The candidates are 11 crystals of space group Pmm2. The goal is a density of states near the Fermi level of 1.096 states/eV per atom, within 0.040 states/eV per atom. Each candidate is calculated separately with r2SCAN in the unnamed code. The crystal structures were relaxed beforehand with PBEsol. The search uses the known mean atomic mass of each candidate, given below.

```
candidate,mean atomic mass (u)
NbSn2SbO6,54.81
Ba2VCoO6,48.05
TaSn2SbO6,63.61
LaPt2SiGe,125.96
CoNi6Pt,75.77
WMo,139.90
MnNi6Pt,75.27
Ba2VFeO6,47.74
In2Co3Cu3Bi2,101.50
In2Co3Pd3Bi2,114.37
Ni6PtRu,81.04
```

The choice of candidates is guided by earlier results for crystals of space group Pmm2. In these, the density of states near the Fermi level is mostly higher when the mean atomic mass is higher.

CoNi6Pt is calculated first. It gives 1.284 states/eV per atom. The target is lower than this result. The next choice is TaSn2SbO6, whose mean atomic mass is lower, at 63.61 u. It gives 0.229 states/eV per atom. A linear estimate from the last two results points to a mean atomic mass of about 73.60 u. The closest remaining candidate is MnNi6Pt, with 75.27 u. Its result is 1.078 states/eV per atom. This crystal meets the tolerance. The search among candidates is complete.